Target: a density of 12.778 g/cm³ within 0.020 g/cm³ for FeNi4Pt2 (R-3m). Variable: biaxial strain in the (0001) plane. Calculations: PBE, the unnamed code. Restriction: the setting is limited to -2.4, -1.6, -0.8 and 0 %.

First result, at 0 %, is 12.658 g/cm³. The value is too low. Given that stretching a crystal usually lowers its density, the appropriate next setting is −1.6 %. The run with −1.6 % gives 12.926 g/cm³. By a straight line through the last two points, the target lies at about −0.72 %. Next run at −0.8 %, the nearest possible setting, gives 12.790 g/cm³. This is within the tolerance, and the search ends.